**Biaxial strain in its plane as a route to a target band gap in MoTe2 (single layer)**

At which biaxial strain in its plane does the band gap of MoTe2 (single layer) reach 1.097 eV, within 0.008 eV? Calculations with LDA in FLEUR answer this. The structures used here had been relaxed beforehand with PBE. Runs could be performed at -1, -0.5, 0, +0.5 and +1 % and at no other settings.

To begin with, a run at 0 % gives 1.058 eV.

This is too low, and one run does not show which way to go, so a second run is made at +1 %. It gives 0.981 eV.

On a straight line through the two latest results, the target falls at about −0.51 %, and the run at −0.5 %, the nearest available setting, gives 1.098 eV.

The result falls within the tolerance, which concluded the search.